I wanted to find, among 14 crystals that contain zinc, one with an effective electron mass of 0.121 mₑ give or take 0.010 mₑ. Each candidate was calculated in turn with LDA in CP2K.

I collected the band gap of the candidates from earlier calculations in this table:

| candidate | structure | band gap (eV) |
|---|---|---|
| Zn2CdHgS4 | Pm | 0.677 |
| ZnCd2HgS4 | Pm | 0.588 |
| ZnIn4CdO8 | F-43m | 1.064 |
| K2MgZnF6 | Fm-3m | 5.549 |
| CaZnO2 | P-4m2 | 1.127 |
| Mg6ZnGeSe8 | C2/m | 0.425 |
| Zn3Cd3SeS5 | Cm | 1.116 |
| MgZnCd2Te4 | Pm | 1.041 |
| Zn4TeSe3 | P3m1 | 0.451 |
| CaZnO2 | Cmmm | 1.639 |
| Zn3Br4F2 | I4/mmm | 1.684 |
| Mg2Zn3Se5 | R3m | 1.416 |
| ZnCd2Br4F2 | I4/mmm | 1.608 |
| ZnCd4Se2S3 | Imm2 | 0.584 |

I chose the next candidate using a trend from earlier results: for crystals that contain zinc, a larger band gap mostly means a larger effective electron mass.

The first run, on ZnCd2HgS4, gives 0.082 mₑ.

The value is too low, so MgZnCd2Te4 is tried next for its larger band gap of 1.041 eV. It gives 0.086 mₑ.

The straight line through the last two points hits the target around a band gap of 5.005 eV. K2MgZnF6 is closest among the rest, with 5.549 eV, and gives 0.504 mₑ.

A linear estimate from the last two results gives a band gap of roughly 1.418 eV, so I went with Mg2Zn3Se5 (1.416 eV), the closest left, and got 0.114 mₑ.

So this crystal is the answer, after four runs.